The question is which of these 14 films with (11-20) faces that contain fluorine has an ionisation energy of 7.63 eV, within 0.10 eV. The ionisation energy is calculated with PBEsol in Quantum ESPRESSO 7.5, one candidate at a time.

Earlier calculations give the band gap for every candidate, listed below.

| candidate | crystal structure | film | band gap (eV) |
|---|---|---|---|
| ZnCdNF(11-20) | P3m1 | 6.8 Å | 0.15 |
| Li2BrF(11-20) | – | 8 Å, F at the surface | 4.86 |
| CsRbTiF6(11-20) | P3m1 | 9.1 Å | 4.43 |
| KYF4(11-20) | R-3m | 7.9 Å | 6.49 |
| Na4H2ClF(11-20) | – | 7 Å, F at the surface | 2.91 |
| KCaCO3F(11-20) | P-6m2 | 7.6 Å | 3.98 |
| Sc3C2F(11-20) | P-3m1 | 9.9 Å | 0.44 |
| LiAgF2(11-20) | P6_3/mmc | 4.4 Å | 1.94 |
| LaSeF(11-20) | P6_3/mmc | 8.4 Å | 1.98 |
| BaCaF4(11-20) | R-3m | 4.1 Å | 5.86 |
| BaSrI2F2(11-20) | R-3m | 8.5 Å | 3.30 |
| YTeF(11-20) | R-3m | 6.1 Å | 1.07 |
| TiTl2F6(11-20) | P-3m1 | 5.9 Å | 4.02 |
| LaOF(11-20) | R-3m | 6.0 Å | 3.41 |

Earlier results for films with (11-20) faces that contain fluorine show that those with a larger band gap mostly have a higher ionisation energy. That guides the choice of the next candidate. The first candidate is YTeF(11-20), with an ionisation energy of 4.52 eV. The result is below the target, so I moved to a crystal with a larger band gap, namely Li2BrF(11-20) at 4.86 eV. It gives 6.36 eV. To bring the value up, the next candidate has a larger band gap: KYF4(11-20) (6.49 eV). The result is 7.65 eV. The calculation for KYF4(11-20) gives 7.65 eV, which meets the target of 7.63 eV after three runs.